## Screening crystals that contain lutetium for a chosen value of the volume per atom

Which of 8 crystals that contain lutetium has a volume per atom of 21.9 Å³, to within 0.4 Å³? We calculate the volume per atom with PBE in VASP 6.6.1, one candidate at a time.

The table below gives the known mean atomic mass of each candidate.

| candidate | structure | mean atomic mass (u) |
|---|---|---|
| Lu5In4Co2 | Pbam | 132.00 |
| LuAlS3 | C2/m | 59.63 |
| LuSc3AlN5 | R3m | 40.69 |
| LuNi2B | P6_222 | 75.79 |
| Lu5In4Ni2 | Pbam | 131.96 |
| Lu3Ga2Co6 | Im-3m | 92.54 |
| LuGa3 | Cu3Au type | 96.03 |
| LuMn6GaGe5 | P6mm | 72.11 |

Earlier results for crystals that contain lutetium show that those with a higher mean atomic mass mostly have a larger volume per atom. This guides the choice of the next candidate.

For the first candidate, LuAlS3, the calculation gives 21.1 Å³. Since this falls short, we choose a candidate with a higher mean atomic mass, namely LuMn6GaGe5 (72.11 u). Its result is 14.4 Å³. The result for LuMn6GaGe5 runs against the guide and away from the target, which shows that the mean atomic mass alone does not settle the matter. The search continues. To bring the value up, we pick Lu5In4Co2, whose mean atomic mass of 132.00 u is higher. This yields 22.1 Å³. That matches 21.9 Å³ within the tolerance, so this crystal is the one sought, found after three runs.